**Locating the biaxial strain in the (0001) plane at which La2MgSiO6 (R-3) attains a required minimum direct gap**

This section describes a search for the biaxial strain in the (0001) plane at which the calculated minimum direct gap of La2MgSiO6 (R-3) equals 4.115 eV within 0.030 eV. All runs used AM05 as implemented in SIESTA. The atomic positions and cell parameters used were those obtained from a previous HSE06 relaxation. Runs are available at -3.6, -2.4, -1.2 and 0 % and at no other settings.

We began at 0 %, which yields 4.174 eV. Since the first run was made at an extreme setting and the value obtained was too high, the remaining settings all lie on one side. Of these, −1.2 % is the next, and it gives 4.102 eV. As this falls within the tolerance, the search stops, having taken two runs in total. Exactly 4.115 eV would be expected near −0.98 %, as estimated by interpolation between the runs.